The question is at which biaxial strain in the (110) plane the strain normal to the plane of ZrTiN2 (P4/mmm) reaches −0.527 %, within 0.060 %. Calculations with SevenNet-l3i5 in SevenNet answer it. Calculations are available only at -1, -0.5, +0.5 and +1 %, so the answer must be chosen from these settings.

A first calculation at −0.5 % yields 0.280 %. It is known that a crystal that is stretched in a plane usually gets thinner across it. The present value is too high, so the search moves to +0.5 % and obtains −0.275 %. A straight line through the two latest results gives about +0.95 % for the target. The nearest available setting, +1 %, yields −0.545 %. This agrees with the target of −0.527 % within the tolerance, so the search ends after three runs.